## How the biaxial strain in the (0001) plane was adjusted to set the mean nearest-neighbour distance of Bi2Se3 (R-3m)

In this example we wanted to know at which biaxial strain in the (0001) plane the mean nearest-neighbour distance of Bi2Se3 (R-3m) reached 2.9171 Å, within 0.0020 Å. We answered this with PET-OMat-S+D3(BJ) calculations in UPET 0.3.1. We could only run calculations at 0, +1, +2 and +3 %, so we limited the search to these settings.

As a starting point we chose 0 %. The result was 2.9048 Å.

At this point the value was too low. We knew that stretching a crystal usually moves its atoms apart, so we chose +1 % as the next setting, on the side that this pointed to. It gave 2.9126 Å.

A linear estimate from the last two runs put the target near +1.6 %. We used +2 %, the closest setting we could take, and obtained 2.9204 Å.

The search ended without a setting that worked. The target of 2.9171 Å lay between the results for +1 % and +2 %, which were neighbours among the available settings, but neither result was within the tolerance. The closer one was +2 %, with 2.9204 Å. A straight line between the two results reached the target at about +1.6 %.